Here, Tersoff calculations in LAMMPS locate the biaxial strain in the (0001) plane that gives SiC (P6_3mc) an in-plane stress of 2.51 GPa to within 0.60 GPa. Only the settings -1, -0.5, +0.5 and +1 % are available for this search.

A first run at −1 % returns −6.16 GPa. The current value is too low. It is known that more stretching needs more tensile stress. This points the search to +0.5 %, and the run there gives 2.91 GPa.

With this result inside the tolerance, the search concludes after two runs. Exactly 2.51 GPa would follow at about +0.434 %, by interpolation between the runs.